To find a density of states at the Fermi level of 0.82 states/eV per atom, within 0.05 states/eV per atom, among 12 crystals that contain titanium, we evaluate the candidates one at a time with r2SCAN in the unnamed code.

For each candidate, earlier calculations already provide the volume per atom. The following table summarises these values.

| candidate | structure | volume per atom (Å³) |
|---|---|---|
| TiSi | rock salt | 16.5 |
| TiInN2 | P4/mmm | 11.2 |
| TiSi2 | Immm | 13.9 |
| Sr2TiRuO6 | I4/m | 12.0 |
| Ti3Ni3SiGe2 | P-62m | 13.4 |
| TiTa | Cmmm | 17.5 |
| TiTa | R-3m | 18.0 |
| Ti2NiSn | Ama2 | 16.3 |
| ZrTi2N3 | Immm | 10.4 |
| Ti2N | I4_1/amd | 12.6 |
| Ti2CN | P4/mmm | 9.8 |
| TiTa | P3m1 | 17.9 |

Earlier results indicate that, within crystals that contain titanium, the density of states at the Fermi level is mostly higher where the volume per atom is larger. This trend guides the selection.

A calculation for Ti2N, the first candidate, yields 0.41 states/eV per atom. The value lies below the target, and Ti2NiSn, with a larger volume per atom of 16.3 Å³, comes next. The calculation yields 0.83 states/eV per atom. This meets the target of 0.82 states/eV per atom, so this crystal is the one sought.